The aim here is to find the pressure at which Ti2CuAuSi4 (P-4m2) has a volume per atom of 13.750 Å³, within 0.060 Å³. The volume per atom was calculated with PBEsol in the unnamed code. Runs could be performed only at 0, 5, 10 and 15 GPa.

At 0 GPa, the first calculation yields 14.178 Å³. At this point the value is too high. It is known that pressure lowers the volume per atom. Following this, we chose 10 GPa, which gives 13.338 Å³. The linear estimate based on the last two runs is about 5.1 GPa. At 5 GPa, the nearest setting available, the result is 13.725 Å³. That result lies within the tolerance, so the search stops after three runs.